**Finding a crystal with a wanted density of states near the Fermi level among crystals that contain titanium**

Which of the 10 crystals that contain titanium reaches a density of states near the Fermi level of 0.61 states/eV per atom, within 0.03 states/eV per atom? We answer this by calculating candidates one at a time with PBE in Quantum ESPRESSO. The table below lists the mean nearest-neighbour distance of each candidate, taken from earlier calculations.

```
candidate	structure	mean nearest-neighbour distance (Å)
Ti3VSi3Ge	Pm	2.483
TiTaN2	P4/mmm	2.162
Ti2WMoCN	Imm2	2.044
Ti2Nb2CN	Pm	2.121
TiAgS2	R3m	2.540
TiW	P4/mmm	2.678
TiAlSb2	P-4m2	2.715
TiTaNi4	F-43m	2.519
Ti2VC3	I4/mmm	2.105
TiW	CsCl type	2.752
```

A useful guide comes from earlier results for crystals that contain titanium: where the mean nearest-neighbour distance is larger, the density of states near the Fermi level is mostly higher as well.

We started with Ti2VC3, which gives 0.36 states/eV per atom.

The result is below the target, which points to a crystal with a larger mean nearest-neighbour distance. Next is TiTaN2 (2.162 Å), giving 0.47 states/eV per atom.

That is too low, so the next candidate should have a larger mean nearest-neighbour distance. We chose Ti3VSi3Ge, whose mean nearest-neighbour distance is 2.483 Å, and it gives 0.62 states/eV per atom.

The result lies close enough to 0.61 states/eV per atom, which makes this crystal the one we wanted. The search ended after three runs.